### Selecting one of the crystals that contain copper by its Debye temperature

This experiment searches 9 crystals that contain copper for a Debye temperature of 367.0 K, with a tolerance of 6.0 K. The Debye temperature of each candidate is obtained separately with PET-OMAD-S in UPET. The candidates and their volume per atom, as obtained in earlier calculations, are set out below.

```
candidate   structure  volume per atom (Å³)
Zn2BeCu3        P-3m1                 11.48
Cu2Ag2TeSe       P4mm                 18.13
TiCu6W           Pmm2                 12.42
InCuSe2         I-42d                 24.09
NbCu3Se4        P-43m                 21.80
Li2TiCu2S4         Cm                 17.90
GaCu2BS4          I-4                 15.93
TiAl4Cu        P4/nmm                 17.73
Cu4Bi3SbS8         Pm                 20.86
```

Earlier work on crystals that contain copper shows that a larger volume per atom is mostly found together with a lower Debye temperature, and this is used to direct the search. The search starts with GaCu2BS4, which gives 427.1 K. This is too high, so a crystal with a larger volume per atom is taken next: Cu2Ag2TeSe, with 18.13 Å³. It gives 116.5 K. Joining the two latest results by a straight line places the target near a volume per atom of 16.36 Å³. TiAl4Cu, with 17.73 Å³, is the nearest remaining candidate and yields 369.9 K. This is the crystal that was sought, and the search ends.